**Search over strain along [001] under uniaxial stress for a prescribed mean nearest-neighbour distance of Al8As5P3 (Pm)**

Objective: find the strain along [001] under uniaxial stress at which the mean nearest-neighbour distance of Al8As5P3 (Pm) reaches 2.3994 Å within 0.0010 Å. Each run is a PBEsol calculation in VASP 6.6.1. Runs are available only at the following settings: -3.6, -2.4, -1.2 and 0 %.

At 0 %, the calculated value is 2.4066 Å.

Because stretching a crystal usually moves its atoms apart, and the value obtained so far is too high, the search moves to -1.2 %. This run gives 2.3992 Å.

This meets the target within the tolerance, which concludes the search.

Interpolating between the calculated points, 2.3994 Å corresponds to a setting of about -1.17 %.